Which of 14 crystals of space group P-6m2 has a density of 5.1 g/cm³, within 0.2 g/cm³? The density is calculated with r2SCAN+D3(BJ) in VASP 6.6.1, one candidate at a time.

The following table gives the known mean atomic mass for every candidate.

| candidate | mean atomic mass (u) |
|---|---|
| ReMoTe2S2 | 100.2 |
| TaTeS | 113.5 |
| TaWTe2S2 | 114.0 |
| AlB2N3 | 15.1 |
| AlBAsN | 31.7 |
| NbInTe2Se2 | 103.5 |
| W2Se3S | 106.1 |
| Al2SeS | 41.2 |
| NbGaTe2Se2 | 96.0 |
| Mo2TeSe3 | 92.7 |
| GaInSe2 | 85.6 |
| InB2N3 | 29.7 |
| In4Se3S | 91.0 |
| ReWTe2S2 | 114.9 |

Guide for the search: in earlier results for crystals of space group P-6m2, a higher mean atomic mass mostly came with a higher density. Starting with AlBAsN, the density comes out as 3.1 g/cm³. This is too low, so the next candidate has a higher mean atomic mass: Al2SeS, at 41.2 u. It gives 3.0 g/cm³. Against the rule of thumb, Al2SeS moved the value away from the target. The mean atomic mass alone does not decide the outcome. Since the result is too low, we go to a higher mean atomic mass: GaInSe2, at 85.6 u, gives 5.3 g/cm³. That meets the tolerance. The search ends here after three runs.